The question was which of 15 crystals that contain vanadium comes to a density of states near the Fermi level of 0.583 states/eV per atom, within 0.040 states/eV per atom. I calculated the density of states near the Fermi level one candidate at a time with PBEsol in ABINIT. Each candidate's volume per atom was already available from earlier calculations, and the table below lists them.

| candidate | volume per atom (Å³) |
|---|---|
| VP (NiAs type) | 12.871 |
| VAs (NiAs type) | 14.615 |
| V7Rh (Im-3m) | 12.905 |
| NbVMo2 (F-43m) | 15.209 |
| VN (NiAs type) | 8.413 |
| VWN2 (Imm2) | 9.239 |
| VGe (P2_13) | 13.966 |
| V3W (Fm-3m) | 13.611 |
| VW2MoC4 (Pmm2) | 9.973 |
| TaVW2 (Pmmm) | 15.483 |
| VAlB (Cmcm) | 10.808 |
| VBeFe2 (Heusler) | 10.021 |
| Ta2VC3 (P-3m1) | 10.279 |
| Nb3VN4 (P-6m2) | 9.956 |
| Ti2VC2N (P-3m1) | 9.293 |

In earlier results for crystals that contain vanadium, the ones with a larger volume per atom mostly have a higher density of states near the Fermi level too, so I picked candidates with that in mind.

To begin with I took VW2MoC4, which gave 0.407 states/eV per atom. To bring the value up, the next candidate needed a larger volume per atom, so I took VAlB (10.808 Å³), which gave 0.621 states/eV per atom. This is therefore the crystal the search was meant to find, reached after two runs.